The question here is which of 12 crystals of space group P6/mmm has a mean nearest-neighbour distance of 2.06 Å, within 0.05 Å. The mean nearest-neighbour distance was calculated with PBE in Quantum ESPRESSO 7.5, for one candidate at a time. The table below lists the mean atomic mass of each candidate, which is already known.

| candidate | mean atomic mass (u) |
|---|---|
| CaIn10Hg | 115.7 |
| TiB2 | 23.2 |
| MoB2 | 39.2 |
| CaMnCo10 | 57.0 |
| NaSb3O9 | 40.9 |
| NaHg2 | 141.4 |
| NbGa2 | 77.5 |
| SrGa2 | 75.7 |
| Na2Ni3Pd3Ge4 | 69.3 |
| TaGa2 | 106.8 |
| FeGe | 64.2 |
| CaPt5 | 169.2 |

In earlier results for crystals of space group P6/mmm, the mean atomic mass and the mean nearest-neighbour distance mostly rise together, so that a higher mean atomic mass goes with a larger mean nearest-neighbour distance. We use this to pick candidates.

1. We started with TaGa2, which gives 2.66 Å.
2. Since the result is too high, we moved to a lower mean atomic mass and calculated NaSb3O9 (40.9 u), obtaining 2.03 Å.

With this result, the crystal is identified after two runs.